Sought: one of 14 silver-doped crystals that contain sulfur with a change in volume per atom of −0.5 %, within 0.1 %. Candidates are calculated one at a time with PBEsol in the unnamed code. For each candidate, the distance to the site's neighbours from earlier calculations is:

| candidate | crystal structure | defect | mean distance to neighbours (Å) |
|---|---|---|---|
| Cd2SnSeS2 | I4mm | Ag-doped, cell of 30 atoms | 2.75 |
| FeCu2SnS4 | Fmm2 | Ag-doped, cell of 32 atoms | 2.46 |
| MgHgS2 | Cm | Ag-doped, cell of 32 atoms | 2.47 |
| Zn3CdSO3 | Pm | Ag-doped, +1.5% biaxial strain in the (001) plane, cell of 32 atoms | 2.33 |
| MgCdSeS | P3m1 | Ag-doped, cell of 36 atoms | 2.52 |
| CdCu2SiS4 | Pmn2_1 | Ag-doped, cell of 32 atoms | 2.49 |
| CdHgTeS | R3m | Ag-doped, cell of 28 atoms | 2.63 |
| PtS | P4_2/m | Ag-doped, cell of 32 atoms | 2.45 |
| In2Cu2SeS3 | C2 | Ag-doped, cell of 32 atoms | 2.51 |
| CuBS2 | I-42d | Ag-doped, cell of 40 atoms | 2.40 |
| MgIn2S4 | spinel | Ag-doped, cell of 28 atoms | 2.47 |
| CaSO4 | Cmcm | Ag-doped, cell of 48 atoms | 2.50 |
| Zn2GaCuS4 | I-42m | Ag-doped, cell of 32 atoms | 2.44 |
| Cu2SiS3 | Cmc2_1 | Ag-doped, cell of 36 atoms | 2.45 |

Within silver-doped crystals that contain sulfur, earlier results show distance to the site's neighbours and change in volume per atom mostly moving in opposite directions, a larger distance to the site's neighbours with a smaller change in volume per atom. This guides the search.

The search starts with Ag-doped FeCu2SnS4, which gives 1.7 %. Too high. Next is a crystal with a larger distance to the site's neighbours: Ag-doped Cd2SnSeS2, at 2.75 Å. It gives −2.4 %. Following a linear estimate, the target should lie at a distance to the site's neighbours of about 2.62 Å. No remaining crystal is closer to this than Ag-doped CdHgTeS, at 2.63 Å. Its result is −1.2 %. Drawing a straight line through the two most recent results points to a distance to the site's neighbours of roughly 2.56 Å. Among the candidates left, Ag-doped MgCdSeS lies closest, at 2.52 Å, and its calculation returned −0.5 %. The result is within the tolerance. This crystal is the one sought, found after four runs.